Finding the biaxial strain in the (001) plane at which ZnAl2SnN4 (Pm) attains a chosen density

This section concerns the biaxial strain in the (001) plane needed for the density of ZnAl2SnN4 (Pm) to reach 5.18 g/cm³, within a tolerance of 0.01 g/cm³. I ran r2SCAN calculations in VASP at successive settings. Calculations can be carried out only at the following settings: -1, 0, +1 and +2 %.

The initial calculation at 0 % resulted in 5.12 g/cm³.

The value obtained so far was too low. Since stretching a crystal usually lowers its density, I chose -1 % as the next setting, which gave 5.18 g/cm³.

The result agrees with the target within the tolerance, and the search was complete after two runs.